# Searching among crystals that contain aluminium for a given density

We look for a density of 11.506 g/cm³, within 0.200 g/cm³, among 10 crystals that contain aluminium. The candidates are calculated one after the other with PET-OMAD-S, run in UPET.

Each candidate comes with a known mean atomic mass, as listed here.

| candidate | structure | mean atomic mass (u) |
|---|---|---|
| Al2AsP | P2_1/m | 40.0 |
| ScAl2InN4 | P2/m | 33.7 |
| TiTaAlW | F-43m | 109.9 |
| AlTlO2 | Fd-3m | 65.8 |
| TiTaAl5W | P4/mmm | 68.4 |
| AlIn3SbAsP2 | Cm | 78.8 |
| ScAlInN3 | Cm | 38.1 |
| Al4InAs3P2 | R3m | 50.9 |
| Ti2Al5W | Pmm2 | 51.8 |
| Al7Ga | R-3m | 32.3 |

For crystals that contain aluminium, earlier results suggest a pattern. Where the mean atomic mass is higher, the density is mostly higher as well. We let this guide the search. We begin with Al2AsP. Its density comes out as 2.967 g/cm³. We are below the target, so the next crystal should have a higher mean atomic mass. TiTaAlW fits, with 109.9 u, and gives 11.412 g/cm³. That value is near enough to the target, and we stop here with this crystal.